### Locating the pressure at which TiSnPb2O6 (Pmm2) attains a target density

This study identifies, by calculation, the pressure required for the density of TiSnPb2O6 (Pmm2) to equal 8.94 g/cm³ within 0.02 g/cm³. All runs use PBEsol as implemented in VASP 6.6.1. The search is restricted to the discrete settings 0, 2, 4, 6 and 8 GPa.

Starting at 0 GPa, we obtain 8.55 g/cm³. The present value is too low. Because pressure raises the density, the appropriate next setting is 4 GPa, and this yields 8.81 g/cm³. A linear estimate based on the last two runs places the target near 6.0 GPa. The closest setting available is 6 GPa, which yields 8.93 g/cm³. As this matches 8.94 g/cm³ within the tolerance, the procedure is complete after three runs.